The task is to find, among 11 crystals that contain germanium, one with a minimum direct gap of 1.46 eV within 0.04 eV. Candidates are calculated one by one with vdW-DF-C09 in SIESTA 5.4.2. Structural relaxation preceded these calculations and used rev-vdW-DF2.

Known values of the mean atomic mass for all candidates:

| candidate | structure | mean atomic mass (u) |
|---|---|---|
| MgGeO2 | Amm2 | 32 |
| GeSnBi4Te8 | C2/m | 146 |
| GeSb2Te4 | R3m | 118 |
| GeSnTeSe | Pmn2_1 | 99 |
| AlGe2SbSe5 | P3m1 | 77 |
| Sc2Ge2Te5 | P-3m1 | 97 |
| ScGe2SbSe5 | P3m1 | 79 |
| Ge2TeSe | Pmc2_1 | 88 |
| GeH2 | P4_32_12 | 25 |
| GeBi2Te4 | R3m | 143 |
| GeSe | R3m | 76 |

For crystals that contain germanium, earlier results link a higher mean atomic mass to a smaller minimum direct gap in most cases. The choice of the next candidate follows this trend. First comes ScGe2SbSe5. Its minimum direct gap is 0.72 eV. This is too low, so the next candidate has a lower mean atomic mass: GeH2, at 25 u. It gives 1.43 eV. Its result meets the target of 1.46 eV within the tolerance, and the search among the crystals ends.